Which of 10 films that contain carbon has an ionisation energy of 4.32 eV, within 0.10 eV? This was determined by calculating the ionisation energy of one candidate at a time in VASP with PBE.

For each candidate, mean nearest-neighbour distance is already known from earlier calculations and is listed here:

```
candidate       crystal structure                   film  mean nearest-neighbour distance (Å)
HfC(110)              zinc blende                 14.3 Å                                 2.14
Cs2PtC2(11-20)              P-3m1                  5.8 Å                                 2.16
Al4C3(10-11)                 R-3m                 11.5 Å                                 1.96
Cs2C2SN2O(100)                  –  8 Å, O at the surface                                 1.76
K2Ge2CS(11-20)               P3m1                  7.0 Å                                 2.43
BaCO3(11-20)                  R3m                  5.4 Å                                 1.58
SnCO4(100)                    I-4                  7.3 Å                                 1.50
In2CO(11-20)                 P3m1                  7.4 Å                                 2.16
GePb3C2(11-20)               P3m1                  4.0 Å                                 2.32
TiSiC2(11-20)                 R3m                  8.0 Å                                 1.89
```

Earlier results for films that contain carbon indicate that those with a larger mean nearest-neighbour distance mostly have a lower ionisation energy, and the choice was guided by this.

1. The first candidate is BaCO3(11-20), for which an ionisation energy of 5.25 eV is obtained.
2. As the result is above the target, TiSiC2(11-20) was chosen next for its larger mean nearest-neighbour distance (1.89 Å). This gives 4.22 eV.

This crystal is thus the one that was sought, found after two runs.